Which of the crystals that contain ruthenium has the wanted maximum zone-centre phonon frequency without LO shift

Target: a maximum zone-centre phonon frequency without LO shift of 362 cm⁻¹, within 20 cm⁻¹, among 11 crystals that contain ruthenium. Candidates are computed in turn with SevenNet-l3i5 in SevenNet.

The table lists the mean nearest-neighbour distance of each candidate, as known from earlier calculations.

<table>
<tr><th>candidate</th><th>structure</th><th>mean nearest-neighbour distance (Å)</th></tr>
<tr><td>Pd2PtRuSi4</td><td>Pm</td><td>2.43</td></tr>
<tr><td>NbIr2RuO8</td><td>Cmm2</td><td>1.99</td></tr>
<tr><td>KLaRu2O6</td><td>P4/mmm</td><td>2.14</td></tr>
<tr><td>Ru6GePb</td><td>P-6m2</td><td>2.70</td></tr>
<tr><td>CdFe2Ru</td><td>Heusler</td><td>2.67</td></tr>
<tr><td>LiLaRu2O6</td><td>P4/mmm</td><td>2.12</td></tr>
<tr><td>Ni3RuSi3Ge</td><td>Pm</td><td>2.34</td></tr>
<tr><td>Al3Ni2Ru</td><td>P-3m1</td><td>2.52</td></tr>
<tr><td>Al2Co3Ru3</td><td>P-6m2</td><td>2.59</td></tr>
<tr><td>Ni7PdPtRu3</td><td>Pmmm</td><td>2.54</td></tr>
<tr><td>Fe3NiPtRu</td><td>P4mm</td><td>2.45</td></tr>
</table>

The choice is guided by earlier results for crystals that contain ruthenium: a larger mean nearest-neighbour distance has mostly come with a lower maximum zone-centre phonon frequency without LO shift. Starting with Ni7PdPtRu3, the calculated maximum zone-centre phonon frequency without LO shift is 282 cm⁻¹. Since the result falls short of the target, the next candidate is chosen with a smaller mean nearest-neighbour distance. This is Pd2PtRuSi4, with a mean nearest-neighbour distance of 2.43 Å, and its calculation yields 366 cm⁻¹. That matches the target of 362 cm⁻¹, so this is the crystal sought, found after two runs.